Here the question is which of 12 crystals of space group P6_3 has a formation energy of -2.725 eV/atom, within 0.040 eV/atom. To answer it, I calculate the formation energy with PBE+U in VASP 6.6.1, one crystal at a time.

The mean atomic mass of each candidate is already known and is listed below.

| candidate | mean atomic mass (u) |
|---|---|
| Gd3MnGaS7 | 68 |
| Gd3CuSiS7 | 66 |
| CsVSiO4 | 39 |
| Mn3FeSiO7 | 30 |
| Gd3AlCdS7 | 70 |
| RbCrGeO4 | 39 |
| VI3O9 | 44 |
| Gd3CuSnS7 | 73 |
| Gd3ZnAlS7 | 66 |
| Cr4GeO7 | 33 |
| Gd3CuGeS7 | 69 |
| KLiCoF4 | 26 |

Within crystals of space group P6_3, the earlier data show that a higher mean atomic mass usually means a higher formation energy. This guides which crystal I look at next.

My first calculation is for Gd3CuSnS7, and it gives -1.702 eV/atom. Since the value is too high, I choose a crystal with a lower mean atomic mass, namely Mn3FeSiO7 at 30 u. Its result is -2.196 eV/atom. To bring the value down, I go to a crystal with a lower mean atomic mass: KLiCoF4 (26 u). It gives -2.750 eV/atom. So this is the crystal the search was after, and I stop here.